The minimum direct gap of crystals that contain barium: a search for a set value

Here we have 14 crystals that contain barium. We want one whose minimum direct gap is 1.49 eV, give or take 0.10 eV. The runs use HSE06 in the unnamed plane-wave code, one candidate at a time. For each candidate, earlier calculations provide the mean nearest-neighbour distance. The following table collects them.

| candidate | structure | mean nearest-neighbour distance (Å) |
|---|---|---|
| Ba2MgS3 | P-3m1 | 2.959 |
| Ba2MgAs2 | Cmc2_1 | 2.933 |
| Ba2SrCaLi4Bi4 | C2/m | 3.056 |
| Ba2LaTaO6 | C2/m | 2.176 |
| Ba2ZrGeO6 | P4/mmm | 2.132 |
| BaSrZr2O6 | Imm2 | 2.198 |
| Ba2ZrHfO6 | P4/mmm | 2.263 |
| BaSrO2 | P-3m1 | 2.642 |
| Ba4P2O | Cmce | 2.875 |
| Ba3Zr2TiO9 | P-3m1 | 2.200 |
| Ba3Zr2HfO9 | P-3m1 | 2.265 |
| Ba2YTaO6 | C2/m | 2.174 |
| BaMoO4 | I4_1/a | 1.927 |
| BaSnO3 | cubic perovskite | 2.231 |

The mean nearest-neighbour distance helps us here. In earlier results for crystals that contain barium, crystals with a larger mean nearest-neighbour distance mostly had a smaller minimum direct gap.

1. Our first choice is Ba4P2O. The calculated minimum direct gap is 1.62 eV.
2. The result is too high. A crystal with a larger mean nearest-neighbour distance should help. We choose Ba2MgAs2, at 2.933 Å, and get 1.52 eV.

So this is the crystal we were looking for.